# Sn2SeS3 (single layer): finding the share of S replaced by Te that gives the wanted formation energy

The formation energy of Sn2SeS3 (single layer) should come to -0.246 eV/atom (tolerance 0.020 eV/atom). The share of S replaced by Te is varied, and each setting is calculated with PBEsol in GPAW 26.7.0. We can set up runs at 0, 16.7, 50, 83.3 and 100 % and at no other setting.

Beginning with 16.7 %, the value comes out at -0.351 eV/atom. Too low so far, and one run does not show which way to go. A second run at 50 % gives -0.241 eV/atom.

That is within the tolerance of the target, so the search stops here. Between the runs, the exact value of -0.246 eV/atom would be hit at roughly 48.5 %.